# Finding the biaxial strain in its plane that gives NbMoTe4 (single layer) a chosen work function

This search uses PBEsol in CP2K to find the biaxial strain in its plane at which NbMoTe4 (single layer) reaches a work function of 4.314 eV within 0.007 eV. Runs were not possible at arbitrary settings. We could use 0, +1, +2 and +4 % and no others.

To start, we try +1 %, which gives 4.344 eV.

We are above the target. To learn which way to go, we need a second run, and at +4 % it gives 4.448 eV.

Assuming the result changes linearly through the last two runs, the target lies at about +0.1 %. Using the nearest possible setting, 0 %, we obtain 4.315 eV.

That is close enough to the target of 4.314 eV, and no further runs were needed. In total the search took three runs.